The question is at which biaxial strain in the (001) plane the minimum direct gap of Al2Ga2InP5 (I-4m2) reaches 2.184 eV, within 0.006 eV. It is answered by HSE06 calculations in VASP 6.6.1. Prior to these calculations, the structures were relaxed with PBEsol. No settings other than -4.5, -3, -1.5 and 0 % are accessible for the runs.

A first run at -4.5 % gives 2.196 eV. Too high a value was returned by the first run, made at an extreme setting. This left settings on a single side, of which -3 % was taken next. It gave 2.164 eV. Since no setting lies between -4.5 % and -3 %, and neither of their results is within the tolerance of the target, the search stops here. The target of 2.184 eV is bracketed by the two results. The closest result is 2.196 eV, at -4.5 %, and a straight-line estimate gives about -3.9 % for 2.184 eV.